For Mg2TiSiO6 (R3), the strain normal to the plane depends on the biaxial strain in the (10-10) plane. This search finds the biaxial strain in the (10-10) plane that gives a strain normal to the plane of −0.43 %, within 0.10 %. The calculations are done with PBE in VASP. Runs are possible only at the following settings: -1.6, -0.8, +0.8 and +1.6 %.

The first run is at −1.6 %. It gives 1.07 %.

The current value is too high. It is known that a crystal that is stretched in a plane usually gets thinner across it. The search therefore moves to −0.8 %, which gives 0.52 %.

The last two results define a straight line. This line meets the target at about +0.58 %. The next run uses the nearest setting, +0.8 %, and gives −0.50 %.

This meets the tolerance. The workflow ends the search.